Calculations with MACE-MPA-0 in MACE 0.3.16 were used to determine the share of Li replaced by Na at which Li3TlTe3 (Pm-3m) attains a density of 4.52 g/cm³, within 0.01 g/cm³. Within this study, runs can be made at 0, 33.3, 66.7 and 100 % and at no other setting.

Starting from 100 %, we obtain 4.26 g/cm³. 66.7 % was tried next, because the first run, made at the end of the range of settings, gave a value that was too low and left candidates on one side only. It gave 4.34 g/cm³.

Because the previous step did not go far enough, the next run was at 33.3 %. It gives 4.42 g/cm³. Moving further in the same direction, to 0 %, yields 4.52 g/cm³. This lies within the tolerance, and the search for 4.52 g/cm³ ended after four runs.